Reaching a target density in Mg2SiO4 (Pnma) by varying the pressure

We want the pressure at which Mg2SiO4 (Pnma) has a density of 3.210 g/cm³. A deviation of up to 0.009 g/cm³ is acceptable. The calculations use rigid-ion Morse in LAMMPS. Only the settings 0, 2.5, 5 and 7.5 GPa are open to us.

First run: at 0 GPa, the result is 3.153 g/cm³.

At this point the value is too low. A known fact helps here: pressure raises the density. It points the search toward 2.5 GPa. The value for 2.5 GPa is 3.216 g/cm³.

This meets the target within the tolerance. The search took two runs.

An interpolation between runs places exactly 3.210 g/cm³ at about 2.26 GPa.